**A search among crystals with the rock-salt structure for a given volume per atom**

The goal was to identify which of 13 crystals with the rock-salt structure has a volume per atom of 15.81 Å³ to within 0.80 Å³. For this purpose, the volume per atom was calculated with LDA in ABINIT, one candidate after another.

The known values of the mean atomic mass for the candidates are collected in the following table.

| candidate | mean atomic mass (u) |
|---|---|
| PbSe | 143.09 |
| MgS | 28.18 |
| YS | 60.48 |
| GdP | 94.11 |
| NiO | 37.35 |
| PbTe | 167.40 |
| CsH | 66.96 |
| PbS | 119.63 |
| LiCl | 21.20 |
| CdO | 64.20 |
| HfC | 95.25 |
| AlCl | 31.22 |
| LaSb | 130.34 |

Since earlier results for crystals with the rock-salt structure show that a larger volume per atom is mostly found where the mean atomic mass is higher, the search was directed accordingly.

We began with AlCl, for which the calculation yields 24.74 Å³. As the value lies above the target, the search continued with LiCl, which has a lower mean atomic mass of 21.20 u and gives 15.36 Å³. This crystal is therefore the one sought, and the search ended after two runs.